## Finding the strain along [111] under uniaxial stress that gives InSb (zinc blende) its target mean nearest-neighbour distance

We want the strain along [111] under uniaxial stress at which the mean nearest-neighbour distance of InSb (zinc blende) comes to 2.7929 Å, give or take 0.0020 Å. Calculations with LDA in SIESTA should tell us. We can run the calculations at -1.6, -0.8, 0, +0.8 and +1.6 % and at no other settings.

The first run, at 0 %, gives 2.8054 Å. So far the result is too high. We know that stretching a crystal usually moves its atoms apart, so that points to -0.8 % as the next setting. It gives 2.7972 Å. The step helped but did not reach the target, so the next run goes further, to -1.6 %. It comes out at 2.7881 Å. The search ends without a match. -1.6 % and -0.8 % are neighbouring settings whose results bracket 2.7929 Å, yet both miss the tolerance. Best available: -0.8 %, with 2.7972 Å. Interpolating linearly between them gives about -1.18 %.